# Which pressure gives the wanted mean nearest-neighbour distance for MgZnAl4O8 (F-43m)

Target: a mean nearest-neighbour distance of 1.9013 Å for MgZnAl4O8 (F-43m), within 0.0020 Å. The setting to vary is the pressure. All runs use rigid-ion Morse in LAMMPS 22 Jul 2025. Only 0, 5, 10 and 20 GPa can be used. Other settings are not available for runs.

First run: at 0 GPa, the value is 1.9146 Å. The value so far is too high. It is known that pressure usually brings the atoms closer together. The next setting is therefore 5 GPa. It gives 1.9017 Å. The result meets the target of 1.9013 Å within the tolerance. The search stops after two runs.